### Ni2AgSn (Heusler): setting the mean nearest-neighbour distance by biaxial strain in the (111) plane

Calculations with PBE, run in the unnamed code, are used to find the biaxial strain in the (111) plane at which Ni2AgSn (Heusler) has a mean nearest-neighbour distance of 2.66 Å to within 0.01 Å. Only the following settings can be calculated: 0, +0.8, +1.6 and +2.4 %.

First run: 2.68 Å at 0 %. Too high at the first, end-of-range setting. That leaves settings on one side only. The next, +1.6 %, gives 2.64 Å. The straight line through the two most recent runs meets the target at about +0.80 %. At +0.8 %, the nearest setting, the result is 2.66 Å. That meets the target of 2.66 Å within the tolerance, and the search stops after three runs.